**Determination of the biaxial strain in the (100) plane at which SiO2 (Ima2) attains a target minimum direct gap**

The aim is to find the biaxial strain in the (100) plane at which the minimum direct gap of SiO2 (Ima2) equals 7.37 eV to within 0.01 eV. Calculations were performed with PBE in CP2K 2026.2. The structures used in these calculations had previously been relaxed with PBEsol. Within this data set, the setting takes the values 0, +0.75, +1.5 and +2.25 % only.

Starting at 0 %, the calculation gives 7.46 eV.

A value that is too high at the very end of the range leaves only the settings on one side to be tried, and the search accordingly moved to +0.75 %, where the result was 7.42 eV.

From a straight line through the previous two runs, the target is expected at about +1.69 %. The next run was therefore made at +1.5 % and gives 7.36 eV.

The deviation from the target of 7.37 eV is within the tolerance, and the search ends after three runs.

The runs described above are listed below in the order in which they were performed.

```
strain (%)  minimum direct gap (eV)
0                              7.46
0.75                           7.42
1.5                            7.36
```